Target density of states near the Fermi level of Ge2Sn3C (I-4m2): determination of the share of Sn replaced by Pb

Target: a density of states near the Fermi level of 0.195 states/eV per atom for Ge2Sn3C (I-4m2), within 0.005 states/eV per atom, set by share of Sn replaced by Pb. Runs use PBEsol in GPAW. The choice of setting is restricted to 0, 16.7, 66.7, 83.3 and 100 %.

The search begins at 0 %, giving 0.181 states/eV per atom. The first run sat at one end of the settings and fell short of the target. Only one side is left to search, so 16.7 % comes next, with 0.206 states/eV per atom. No setting meets the tolerance. The target 0.195 states/eV per atom lies between the results for 0 % and 16.7 %, but neither is close enough. The nearest is 16.7 %, with 0.206 states/eV per atom. Linear interpolation reaches the target at about 9 %.